Among 9 crystals that contain aluminium, a crystal with a mean nearest-neighbour distance of 2.526 Å, within 0.020 Å, is sought. Candidates are calculated one after the other with LAK in VASP.

The table below lists the known mean atomic mass of each candidate.

| candidate | structure | mean atomic mass (u) |
|---|---|---|
| LiAlSe2 | R3m | 47.97 |
| AlCu3 | Fm-3m | 54.41 |
| BaTiAl2O6 | P4/mmm | 33.52 |
| AlGaAsN | P3m1 | 46.41 |
| AlInAs2 | P3m1 | 72.91 |
| Sc3AlO | Pm-3m | 35.57 |
| ZrAlNi2 | Heusler | 58.90 |
| GaAlP2 | P-4m2 | 39.66 |
| Al5BP6 | P3m1 | 27.63 |

For crystals that contain aluminium, it is known from earlier results that a higher mean atomic mass mostly goes with a larger mean nearest-neighbour distance. Candidates are chosen with this in mind.

A first calculation was made for Sc3AlO, giving 2.392 Å. Since the result was too low, AlGaAsN was chosen next for its higher mean atomic mass of 46.41 u. A value of 2.109 Å was obtained. With AlGaAsN, the result moved in the wrong direction, contrary to the rule of thumb. The mean atomic mass alone is evidently not decisive, and the search was carried on. To bring the result up, a candidate with a higher mean atomic mass is needed. The next calculation is for AlInAs2, with a mean atomic mass of 72.91 u, and gives 2.534 Å. This crystal is therefore taken to be the one sought, and the search is concluded after three runs.